**A target effective hole mass among crystals of space group P2/m**

Which of the 11 crystals of space group P2/m has an effective hole mass of 0.567 mₑ, within 0.040 mₑ? We calculate the effective hole mass of one candidate after another with PBEsol in FLEUR.

The following table gives the band gap of every candidate, as found in earlier calculations.

| candidate | band gap (eV) |
|---|---|
| Al5InN6 | 3.368 |
| Sc5InN6 | 0.443 |
| ScAl2GaN4 | 1.579 |
| Si2GeSnO8 | 2.463 |
| OsAsP | 0.603 |
| FeSeS | 0.428 |
| Mg4ZnCdO6 | 2.421 |
| Y5InN6 | 0.557 |
| YAl2InN4 | 1.394 |
| YScAl2N4 | 0.553 |
| SiGeSn2O8 | 1.431 |

Among crystals of space group P2/m, a larger band gap has mostly gone together with a larger effective hole mass in earlier results. This trend, which we apply only within crystals of space group P2/m, guides our choice.

The first candidate is Si2GeSnO8, whose effective hole mass comes out at 1.355 mₑ. The result is too high, so we pick Sc5InN6, which has a smaller band gap of 0.443 eV. Its calculation gives 0.425 mₑ. A straight line through the last two results puts the target at a band gap of about 0.751 eV. Of the candidates left, OsAsP comes nearest with 0.603 eV, and it gives 0.303 mₑ. With OsAsP, the value moved away from the target instead of towards it, which shows that the band gap is not the only factor. We continue the search. Since the result is below the target, we turn to a crystal with a larger band gap, namely YAl2InN4 (1.394 eV). It gives 0.579 mₑ. The search is thus finished after four runs, since this crystal is the one we set out to find.